# Searching among crystals that contain silicon for a crystal with a chosen minimum direct gap

The search covers 10 crystals that contain silicon and looks for a minimum direct gap of 2.5 eV, allowing 0.2 eV. Candidates are calculated singly with WC, using GPAW. The geometries entering the workflow had already been relaxed using PBE, not the method of the property calculations.

The table below gives the mean atomic mass of each candidate, which is available before the search begins.

```
candidate	structure	mean atomic mass (u)
HfSi3O8	C2/m	32.6
ZrSiO4	F222	30.6
SiPbO4	P2_1	49.9
Si2GeSnO8	Pmmm	31.3
SnSiO4	F222	35.1
Si3SnO8	C2/m	27.6
HfSiGeSe6	P2	83.7
TiSi2O6	C2	22.2
HfSiO4	F222	45.1
TiSiO4	F222	23.3
```

Earlier results for crystals that contain silicon indicate that a higher mean atomic mass mostly goes with a smaller minimum direct gap, and the workflow uses this to choose among the candidates.

For HfSiGeSe6, the first crystal calculated, the minimum direct gap is 0.7 eV.

Since the result lies below the target, a crystal with a lower mean atomic mass is taken next: SiPbO4, at 49.9 u, which gives 1.1 eV.

With the last result too low, HfSi3O8 is chosen next for its lower mean atomic mass of 32.6 u. Its calculation gives 3.3 eV.

Following a straight line through the previous two results, the target should lie at a mean atomic mass near 38.9 u. Of the crystals not yet calculated, SnSiO4 (35.1 u) is closest, giving 2.5 eV.

Since the result lies within the tolerance around the target of 2.5 eV, this crystal is the one sought, and the search is complete.